### Searching crystals of space group I-4 for a given formation energy

There are 12 candidates, all crystals of space group I-4. The goal is a formation energy of -0.922 eV/atom, with a tolerance of 0.040 eV/atom. Calculations use PBEsol in Quantum ESPRESSO, one crystal at a time.

The mean nearest-neighbour distance of every candidate is known from earlier calculations. It is listed below.

| candidate | mean nearest-neighbour distance (Å) |
|---|---|
| Ga2HgSe4 | 2.4549 |
| TiSnS4 | 2.2873 |
| LiLaW2Se8 | 2.4404 |
| HfSnS4 | 2.3985 |
| AlGaIn2Sb4 | 2.6937 |
| ZrTiS4 | 2.2801 |
| ZrSnS4 | 2.4092 |
| ZnAgAsO4 | 1.8458 |
| MgCdGe2P4 | 2.3821 |
| Si5PbN8 | 1.7605 |
| CuAgHgSnTe4 | 2.6391 |
| LiGeBO4 | 1.5906 |

The choice is guided by earlier results for crystals of space group I-4. There, a larger mean nearest-neighbour distance usually means a higher formation energy. AlGaIn2Sb4 is calculated first. It gives -0.098 eV/atom. The value lies above the target. A candidate with a smaller mean nearest-neighbour distance is needed. ZrTiS4, at 2.2801 Å, gives -1.135 eV/atom. A straight line through the last two results puts the target at a mean nearest-neighbour distance of about 2.3651 Å. Of the remaining candidates, MgCdGe2P4 comes nearest, at 2.3821 Å. It gives -0.198 eV/atom. The linear estimate calls for a mean nearest-neighbour distance near 2.3033 Å. The closest remaining candidate is TiSnS4, with 2.2873 Å. The result is -0.679 eV/atom. The search is complete, with four runs made in total. It did not find the wanted crystal. Its mean nearest-neighbour distance should be between 2.2801 Å and 2.2873 Å, judging by the results and the search rule. The untried candidates all lie outside that range. ZrTiS4's result of -1.135 eV/atom was the closest.